Search over biaxial strain in the (001) plane for Ti4VCN4 (Immm). Target in-plane stress: -10.470 GPa ± 0.900 GPa. Method MACE-MPA-0, program MACE. Only -1.6, -0.8, +0.8 and +1.6 % are open for calculation.

The first calculation, at -0.8 %, returns -4.784 GPa. As more stretching needs more tensile stress, a value that is too high calls for a step toward -1.6 %. That run gives -9.888 GPa. The target is met within tolerance after two runs. No further runs.